## Searching crystals of two elements for a set volume per atom

Of 10 crystals of two elements, we looked for one with a volume per atom of 20.0 Å³ to within 1.0 Å³, calculating the volume per atom with r2SCAN in VASP for one candidate at a time.

Below is the mean atomic mass of each candidate, which was known before the search.

| candidate | structure | mean atomic mass (u) |
|---|---|---|
| Cr2Be | P6/mmm | 37.7 |
| SrTe | rock salt | 107.6 |
| MgS | NiAs type | 28.2 |
| SiC3 | P-4m2 | 16.0 |
| NaF | rock salt | 21.0 |
| WSe2 | P6_3/mmc | 113.9 |
| WSi2 | Pnnm | 80.0 |
| Li2O | antifluorite | 10.0 |
| YTe | rock salt | 108.3 |
| PbSe | zinc blende | 143.1 |

Earlier results for crystals of two elements showed that those with a higher mean atomic mass mostly had a larger volume per atom, and this guided the choice. The search began with YTe, at 29.3 Å³. To bring the value down, we picked WSi2, with a lower mean atomic mass of 80.0 u, and obtained 19.4 Å³. It met the target of 20.0 Å³, so no further crystals were examined.